The task is to find, among 10 crystals that contain lutetium, one with a band gap of 1.292 eV, give or take 0.100 eV. Each candidate is calculated in turn with HSE06 in VASP. The atomic positions and cells come from an earlier relaxation with PBEsol.

The following table lists the known mean atomic mass of each candidate:

```
candidate,structure,mean atomic mass (u)
Ba2LuTaO6,Fm-3m,73
Lu2Si2O7,C2/m,47
La2LuAlO6,Pm,58
LuNbO4,C2/c,55
LuScAl2O6,R3,37
LaLuF6,P2/m,53
Lu2YScO6,R32,58
Lu2TaNbSi4O16,P-4m2,41
LuYH6O6,P-6,26
CaLuScTe2Se2,P2/m,96
```

Earlier results for crystals that contain lutetium show a pattern. Those with a higher mean atomic mass mostly have a smaller band gap. That helps steer the search.

The first candidate is Lu2TaNbSi4O16. Its band gap comes out at 4.363 eV. That is too high, so the next candidate should have a higher mean atomic mass. The choice is Ba2LuTaO6, whose mean atomic mass is 73 u. It gives 4.997 eV. Against expectation, the result for Ba2LuTaO6 drifts away from the target. So the mean atomic mass is only part of the picture. The search carries on. With the result above the target, we turned to CaLuScTe2Se2, whose mean atomic mass of 96 u is higher. It yielded 1.308 eV. The result falls within the tolerance. This is the crystal the search set out to find.